We seek the strain along [0001] under uniaxial stress that brings the uniaxial stress of MnCoO3 (R-3) to -6.3 GPa, within 0.6 GPa, using PBEsol calculations in VASP. The admissible settings are -3, -1.5, +1.5 and +3 %, and no others.

Starting at +1.5 %: 3.3 GPa. The value is too high. Given that more stretching needs more tensile stress, the appropriate next setting is -1.5 %. The run with -1.5 % gives -3.1 GPa. The linear estimate is about -3.0 %, and the nearest setting available is -3 %. It gives -6.1 GPa. That meets the target: -3 %, with -6.1 GPa, after three runs.

Summary of runs in the sequence carried out:

<table>
<tr><th>strain (%)</th><th>uniaxial stress (GPa)</th></tr>
<tr><td>1.5</td><td>3.3</td></tr>
<tr><td>-1.5</td><td>-3.1</td></tr>
<tr><td>-3</td><td>-6.1</td></tr>
</table>